The search is for one of 10 films with (110) faces that contain tantalum with a density of states near the Fermi level of 1.321 states/eV per atom, give or take 0.030 states/eV per atom. Each candidate is calculated in turn with PBE in VASP 6.6.1. We can start from earlier results, which give the following values of mean nearest-neighbour distance for the candidates.

```
candidate       crystal structure                     film  mean nearest-neighbour distance (Å)
Zr2Ta5B7(110)                   –  11 Å, Zr at the surface                                 2.29
TaW(110)                CsCl type                    9.2 Å                                 2.75
TaCoSb(110)          half-Heusler                    6.3 Å                                 2.52
TaC(110)                rock salt                    9.5 Å                                 2.17
Ti2TaN3(110)                    –   9 Å, Ta at the surface                                 2.10
Ta(110)                       bcc                   21.1 Å                                 2.84
Ta3Co2Mo(110)                Fmm2                    4.3 Å                                 2.49
Ta5Nb2B7(110)                   –  11 Å, Nb at the surface                                 2.26
Ta2VC3(110)                I4/mmm                    6.6 Å                                 2.10
Ta2NbSiC2(110)               I4mm                    6.6 Å                                 2.19
```

For films with (110) faces that contain tantalum, earlier results show that mean nearest-neighbour distance and density of states near the Fermi level tend to rise together: a larger mean nearest-neighbour distance mostly means a higher density of states near the Fermi level. We use this to pick the next candidate.

The first candidate is Ta3Co2Mo(110), with a density of states near the Fermi level of 1.155 states/eV per atom. The value lies below the target. A crystal with a larger mean nearest-neighbour distance should help, so TaCoSb(110) (2.52 Å) is next, giving 0.568 states/eV per atom. The result for TaCoSb(110) moved away from the target, against the rule of thumb, so the mean nearest-neighbour distance is not all that counts. The search goes on. Since the value falls short, we look for a larger mean nearest-neighbour distance and choose Ta(110), with 2.84 Å. Its result is 1.333 states/eV per atom. That settles it: this crystal is the one we were after.